Calculations with PBEsol in VASP 6.6.1, one candidate at a time, look for a basal-plane lattice thermal conductivity at 300 K of 3.25 W/(m K) within 0.40 W/(m K) among 10 crystals of space group P-3m1. Already known mean atomic mass per candidate:

| candidate | mean atomic mass (u) |
|---|---|
| Mg2ZnS3 | 35.03 |
| Sr2CaS3 | 51.92 |
| Sr2CaSe3 | 75.37 |
| SrCd2As2 | 92.46 |
| BaCa2As2 | 73.47 |
| Ca2MgS3 | 33.44 |
| Cs2Al2Sb2O7 | 51.95 |
| ScAgSe2 | 77.69 |
| MgPb2Se3 | 112.60 |
| Sc2GaN3 | 33.61 |

Previous results for crystals of space group P-3m1 mostly pair a higher mean atomic mass with a lower basal-plane lattice thermal conductivity at 300 K, and candidates are chosen accordingly.

First candidate: Sr2CaSe3, 7.76 W/(m K).

Above the target, so a higher mean atomic mass is tried next. MgPb2Se3, at 112.60 u, gives 1.09 W/(m K).

A straight line through the last two results puts the target at a mean atomic mass of about 100.54 u. Nearest among those left is SrCd2As2 (92.46 u), giving 3.12 W/(m K).

Match found after three runs: this crystal meets 3.25 W/(m K) within tolerance.